# How to pick, from crystals of space group C2/m, a crystal with a given maximum zone-centre phonon frequency without LO shift

This search asks which of 9 crystals of space group C2/m reaches a maximum zone-centre phonon frequency without LO shift of 250 cm⁻¹, with a tolerance of 20 cm⁻¹. The calculations use PET-MAD-S 1.6 in UPET and treat the candidates one by one. We can draw on earlier calculations here, since they give the bulk modulus of every candidate. The table that follows summarizes them.

```
candidate	bulk modulus (GPa)
Cd6Te3Se2S	59
TiTa3C2	220
SiGeSn2O8	236
Sc3AlIn2N6	199
Y6ScInN8	156
VWSi4	197
Ge3C	68
TaAl6W	142
Ta2Cl	128
```

Earlier results for crystals of space group C2/m show that those with a higher bulk modulus mostly have a higher maximum zone-centre phonon frequency without LO shift as well, and we can use this to guide our choice. The first candidate is SiGeSn2O8, and the calculation gives a maximum zone-centre phonon frequency without LO shift of 828 cm⁻¹. This is too high, so we next try a crystal with a lower bulk modulus: Ta2Cl, whose bulk modulus is 128 GPa. It gives 244 cm⁻¹. So this is the crystal we were looking for, with a result close enough to 250 cm⁻¹. The search took two runs.